### A search among crystals of space group Pmn2_1 for a given effective hole mass

The search covers 10 crystals of space group Pmn2_1. The goal is an effective hole mass of 1.66 mₑ, within 0.10 mₑ. Each candidate is calculated in turn with PBEsol in VASP. Earlier calculations provide the minimum direct gap of every candidate. The table shows them.

| candidate | minimum direct gap (eV) |
|---|---|
| Li3AsO4 | 4.4 |
| LiAgH2 | 1.8 |
| TiZnCu2S4 | 0.9 |
| InCd2AgS4 | 0.7 |
| Sr2Li2TeC | 0.6 |
| LiYTi2O6 | 2.9 |
| Li3SbO4 | 2.7 |
| Li3BiO4 | 1.3 |
| Al2SeS | 1.8 |
| Li3PO4 | 6.1 |

Earlier results for crystals of space group Pmn2_1 show that a larger minimum direct gap mostly goes with a larger effective hole mass. This guides the choice among the candidates.

The first candidate is Sr2Li2TeC. Its effective hole mass comes out at 0.46 mₑ. Since this falls short of the target, the search moves to a larger minimum direct gap. Li3SbO4 has 2.7 eV and gives 1.16 mₑ. A straight line through the last two results puts the target at a minimum direct gap of about 4.2 eV. Of the candidates left, Li3AsO4 is closest, at 4.4 eV. It gives 2.86 mₑ. A linear estimate from the last two results gives a minimum direct gap of about 3.2 eV. The nearest remaining candidate is LiYTi2O6, with 2.9 eV. Its result is 1.69 mₑ. This is the crystal that was sought. The search ends.